**Search for a target minimum optical phonon frequency among crystals with the hcp structure**

Which of 8 crystals with the hcp structure has a minimum optical phonon frequency of 197.9 cm⁻¹, within 5.0 cm⁻¹? The minimum optical phonon frequency is calculated for one candidate at a time with PBE+rVV10L in VASP. The table lists the volume per atom of each candidate as obtained in earlier calculations.

```json
[
  {"candidate": "Ru", "volume per atom (Å³)": 13.555},
  {"candidate": "Pb", "volume per atom (Å³)": 30.819},
  {"candidate": "Ge", "volume per atom (Å³)": 19.166},
  {"candidate": "Re", "volume per atom (Å³)": 14.864},
  {"candidate": "Sn", "volume per atom (Å³)": 27.142},
  {"candidate": "Al", "volume per atom (Å³)": 16.560},
  {"candidate": "Mg", "volume per atom (Å³)": 22.754},
  {"candidate": "Os", "volume per atom (Å³)": 14.198}
]
```

In earlier results for crystals with the hcp structure, those with a larger volume per atom mostly showed a lower minimum optical phonon frequency. Candidates are chosen with this in mind. Starting with Sn, the result is 29.1 cm⁻¹. To raise the result, Ru, with a smaller volume per atom of 13.555 Å³, is calculated next: 197.1 cm⁻¹. The search ends here, as this crystal fulfils the requirement.